**Finding the strain along [0001] under uniaxial stress that gives Li4TaNb2BiO12 (R3) a chosen volume per atom**

For Li4TaNb2BiO12 (R3), we look for the strain along [0001] under uniaxial stress that gives a volume per atom of 10.89 Å³, to within 0.01 Å³. Each run is a PBEsol calculation in the unnamed code. The choice is restricted to -3, -1.5, 0, +1.5 and +3 %, since these are the only settings at which a run can be made.

Our first calculation is made at 0 %. It gives 10.75 Å³. So far the value is too low. Physics gives a clear hint here: stretching a crystal usually gives it more volume. Following that hint, we move to +1.5 % and obtain 10.82 Å³. The last two points, joined by a straight line, reach the target at about +3.0 %. At +3 %, the nearest setting, the result is 10.89 Å³. The search is finished, since this value is close enough to 10.89 Å³. It took three runs.